## Screening crystals of space group P-3m1 that contain phosphorus for a target density

Calculations with r2SCAN+rVV10 in VASP were made, one candidate at a time, to find which of 14 crystals of space group P-3m1 that contain phosphorus reached a density of 4.1 g/cm³, within 0.2 g/cm³.

Each candidate's mean atomic mass was available in advance and is shown in the table below.

| candidate | mean atomic mass (u) |
|---|---|
| AlBP2 | 24.9 |
| InBP2 | 46.9 |
| In2PN | 68.7 |
| AlP2N3 | 21.8 |
| Zr2P2S | 55.3 |
| BSbP2 | 48.6 |
| Ti3PO2 | 34.4 |
| PtP2 | 85.7 |
| B2PN | 16.7 |
| GaBP2 | 35.6 |
| Ga2PN | 46.1 |
| Ge2P2Te5 | 93.9 |
| Al2PN | 24.7 |
| ScBP2 | 29.4 |

Among crystals of space group P-3m1 that contain phosphorus, earlier results had shown that a higher mean atomic mass was mostly accompanied by a higher density. I used this to choose the next candidate.

First, Zr2P2S was calculated, with a result of 4.7 g/cm³. To bring the value down, the search moved to a lower mean atomic mass: InBP2, with 46.9 u, gave 4.6 g/cm³. Since the result was too high, the next candidate was chosen with a lower mean atomic mass. This was GaBP2 (35.6 u), which gave 4.1 g/cm³. It was thus the crystal the search had aimed at, and no further candidates were examined.